## Searching crystals that contain fluorine for a target volume per atom

I looked for a crystal among 12 crystals that contain fluorine with a volume per atom of 24.002 Å³, give or take 0.400 Å³. Each candidate was calculated in turn with SevenNet-0 in SevenNet.

I had the mean atomic mass for every candidate beforehand. Here it is:

| candidate | structure | mean atomic mass (u) |
|---|---|---|
| SrEuNF | R3m | 68 |
| NaScF4 | R-3m | 24 |
| Mg2ZnNiF8 | P-1 | 27 |
| Ca4OF6 | P4_2/nmc | 26 |
| KNa2VF6 | Fm-3m | 25 |
| Rb2PtF6 | P-3m1 | 53 |
| CaF2 | Pnma | 26 |
| Hg2AsF | P3m1 | 124 |
| BaZnF4 | R-3m | 46 |
| BeF2 | fluorite | 16 |
| SbHF2 | P4/mmm | 40 |
| BaCaF4 | R-3m | 42 |

I chose the next candidate using a trend from earlier results for crystals that contain fluorine: where the mean atomic mass is higher, the volume per atom is mostly larger as well.

The first candidate is NaScF4, and its volume per atom comes out as 12.697 Å³. Too low. I moved to Hg2AsF, whose mean atomic mass is higher at 124 u, and got 23.820 Å³. Done: Hg2AsF gives 23.820 Å³, which is within tolerance, after two runs in total.